## ZnSnO3 (R-3): dependence of the maximum zone-centre phonon frequency without LO shift on biaxial strain in the (0001) plane

Calculations with PBEsol in VASP were used to find the biaxial strain in the (0001) plane that brings the maximum zone-centre phonon frequency without LO shift of ZnSnO3 (R-3) to 589 cm⁻¹ within 1 cm⁻¹. Calculations are available only at 0, +0.5, +1 and +1.5 %.

Starting at 0 %, the calculation gives 606 cm⁻¹. A value that is too high at the very end of the range leaves only the settings on one side to be tried, and the search accordingly moved to +1 %, where the result was 594 cm⁻¹. A straight line through the last two runs reaches the target at about +1.42 %. The nearest available setting is +1.5 %, which gives 589 cm⁻¹. This is within the tolerance, and the search ends after three runs.